Using PBE in SIESTA, we look for the biaxial strain in the (001) plane that brings the band gap of NaBr (rock salt) to 4.13 eV, within 0.01 eV. We treat the settings as a discrete list: -1.2, 0, +1.2 and +2.4 %. A run at any value outside this list is not possible.

We start with 0 % and obtain 4.19 eV.

The result is above the target. To find the direction, we run at -1.2 % as well, and obtain 4.23 eV.

The change goes the wrong way. On the other side, at +1.2 %, we find 4.13 eV.

We are now within the tolerance, so no further run is needed. The search takes three runs in total.